Goal: find which of 13 crystals that contain gallium has a band gap of 0.6 eV, within 0.1 eV. We calculate the band gap one candidate at a time with LDA in CP2K.

Earlier calculations give the mean nearest-neighbour distance for all candidates, collected in this table.

| candidate | structure | mean nearest-neighbour distance (Å) |
|---|---|---|
| Ga2In2BiSbP2 | P3m1 | 2.547 |
| ZnGa2O4 | spinel | 1.965 |
| Sc2GaInN4 | Pmmm | 2.169 |
| AlGa4N5 | I-4m2 | 1.920 |
| AlGaIn4Se3S3 | Cm | 2.519 |
| GaInTeSe | P4_2/mcm | 2.706 |
| Al3Ga3Sb2As3P | P31m | 2.430 |
| AlGaAg2Se4 | I-4 | 2.439 |
| AlGaCu2Te4 | I-4 | 2.560 |
| Ga2In4Sb3As3 | C2 | 2.559 |
| Ga2In2Sb3As | Pm | 2.581 |
| Ga2InBiP2 | P3m1 | 2.416 |
| Ga4Ag | P-6m2 | 2.803 |

For crystals that contain gallium, past results show mean nearest-neighbour distance and band gap mostly moving in opposite directions: a larger mean nearest-neighbour distance, a smaller band gap. That steers the search. Run 1 is Ga4Ag, and the band gap comes out as 0.0 eV. Below target. Next is AlGaCu2Te4, with a smaller mean nearest-neighbour distance (2.560 Å). Result: 0.7 eV. So this crystal is the one the search was after. Done after two runs.